We search 17 films with (100) faces for one with an ionisation energy of 4.7 eV, give or take 0.1 eV, running PBEsol in GPAW 26.7.0 for one candidate at a time. Before these calculations, another method, r2SCAN, relaxes the crystal structures.

For each candidate, the band gap is already known from earlier calculations. The table collects these values.

```
candidate	crystal structure	film	band gap (eV)
Cd3TeSeS(100)	Imm2	8.7 Å	1.2
GaIn2SbAs2(100)	Imm2	8.6 Å	1.0
LaLuO3(100)	P2_1/m	11.9 Å	3.3
Mg5Te3Se2(100)	C2/m	9.2 Å	1.5
Ga2O3(100)	C2/m	11.9 Å	2.1
SnSiO4(100)	P-42_1m	9.1 Å	1.9
CdSeO4(100)	Pmn2_1	13.1 Å	2.0
Si2Sn(100)	I-4m2	4.1 Å, H-capped	1.4
HfSnO4(100)	P2_1/m	11.3 Å	2.0
PbHBrO(100)	Pnma	3.6 Å	2.6
InTlS2(100)	I4/mcm	3.9 Å	1.4
AlInAsP(100)	Pmn2_1	8.2 Å	1.4
Li2GeO3(100)	Cmc2_1	9.7 Å	3.9
AlGa2P3(100)	C2	11.6 Å	1.2
ZrSO(100)	P4/nmm	9.0 Å	1.5
GaAlAs2(100)	Pmn2_1	6.0 Å	0.4
Sn3TeSe2(100)	Immm	8.7 Å	0.5
```

The choice follows a trend from earlier results: in films with (100) faces, the band gap and ionisation energy mostly rise together, so a larger band gap points to a higher ionisation energy. Cd3TeSeS(100) goes first, with an ionisation energy of 5.5 eV. The result lies above the target. Next is Sn3TeSe2(100), whose band gap is smaller (0.5 eV), and it yields 4.3 eV. Since the value is too low, we try GaIn2SbAs2(100), which has a larger band gap (1.0 eV). Result: 4.8 eV. The result meets the target of 4.7 eV, so this crystal is the answer.